Determination of the pressure at which GaNi2Cu2Ag3 (Pmmm) attains a target lattice parameter a

The pressure at which the lattice parameter a of GaNi2Cu2Ag3 (Pmmm) reaches 3.7598 Å, within 0.0040 Å, was sought by calculations at the PBEsol level with SIESTA. For this search, computations are limited to the settings 0, 3, 6, 9 and 12 GPa.

A first calculation was made at 0 GPa, yielding 3.7864 Å.
So far the result is too high. It is known that pressure usually shortens the lattice parameters. Accordingly, 3 GPa is chosen as the next setting, and 3.7622 Å is obtained.
The tolerance is met, and the search is concluded with two runs in total.